We have 15 crystals of two elements, and we want the one whose mean nearest-neighbour distance comes to 2.5531 Å, give or take 0.0100 Å. Each candidate gets its own EAM calculation in LAMMPS 22 Jul 2025. The table below gives the mean atomic mass of each candidate, which we know in advance.

| candidate | structure | mean atomic mass (u) |
|---|---|---|
| Co3Ni5 | P2/m | 58.78 |
| AlCu7 | R-3m | 58.98 |
| AlPb | R-3m | 117.09 |
| Cu3Pt | R-3m | 96.43 |
| Cu7Pd | Fm-3m | 68.91 |
| FeCo3 | P-3m1 | 58.16 |
| AgPt | Pmmm | 151.48 |
| Fe3Pd2 | I4/mmm | 76.08 |
| AgW4 | Fmmm | 168.65 |
| CoMo3 | R-3m | 86.70 |
| ZrW6 | Fmmm | 170.61 |
| PdPt | Imma | 150.75 |
| TaMo3 | Fm-3m | 117.20 |
| FePd9 | P-6m2 | 101.36 |
| Co2Pd | C2/c | 74.76 |

We can use a trend from earlier results: among crystals of two elements, the mean atomic mass and the mean nearest-neighbour distance mostly rise together. So when the mean nearest-neighbour distance should be larger, we pick a candidate whose mean atomic mass is higher. We begin with AgPt. The calculation gives 2.7309 Å. Too high. AlPb, whose mean atomic mass is 117.09 u, is lower in mean atomic mass and gives 3.2234 Å. With AlPb we actually got further from the target, which the rule of thumb didn't predict. Clearly the mean atomic mass doesn't decide everything. Being above the target, this points to a lower mean atomic mass, so we try FeCo3 at 58.16 u. It yields 2.5106 Å. A straight line through the two latest results crosses the target at a mean atomic mass of about 61.67 u. So we pick AlCu7, with 58.98 u, and get 2.5497 Å. This is the one, so we stop the search here.